Which thickness of a film with (010) faces gives AlBN2 (Pmc2_1) an ionisation energy of 5.393 eV, within 0.004 eV? Runs with r2SCAN in the unnamed plane-wave code settle it. Calculations can be done at 5, 10.1, 15.1 and 20.1 Å and at no other setting.

The first run, at 5 Å, gives 6.309 eV. Starting at the extreme setting left a value that is too high. Every remaining setting lies on one side. The next run uses 15.1 Å and gives 5.386 eV. The results at 5 Å and 15.1 Å bracket the target. At 10.1 Å, between the two, the result is 5.395 eV. That result is close enough to 5.393 eV. The search stops after three runs.